## Identification of a crystal with a specified elastic constant C44 among crystals that contain indium

Which of 9 crystals that contain indium has an elastic constant C44 of 17.6 GPa, within 1.0 GPa? Candidates were calculated one at a time using PBEsol+D3(BJ) in SIESTA 5.4.2. Previously calculated formation energies of the candidates are listed below.

| candidate | formation energy (eV/atom) |
|---|---|
| GaInTe2 (R3m) | −0.23 |
| In3BP4 (P-43m) | −0.03 |
| In2SeS (R3m) | −0.54 |
| GaInSe2 (R3m) | −0.48 |
| AlIn5P6 (P3m1) | −0.18 |
| GaIn3P4 (P-43m) | −0.18 |
| GaInS2 (R3m) | −0.69 |
| InSe (P-6m2) | −0.44 |
| InSb (zinc blende) | 0.00 |

Among crystals that contain indium, earlier data showed formation energy and elastic constant C44 mostly rising together: a higher formation energy usually meant a higher elastic constant C44. Candidates were picked accordingly.

1. The first candidate was InSb, with an elastic constant C44 of 28.0 GPa.
2. To bring the value down, a lower formation energy was needed. AlIn5P6, at −0.18 eV/atom, was calculated and returned 26.9 GPa.
3. Since the value exceeded the target, GaInTe2 was chosen for its lower formation energy of −0.23 eV/atom. The result was 20.8 GPa.
4. With the result too high, the search moved to a lower formation energy: InSe (−0.44 eV/atom), which gave 17.1 GPa.

This crystal fulfilled the target, 17.6 GPa, and the search ended after four runs.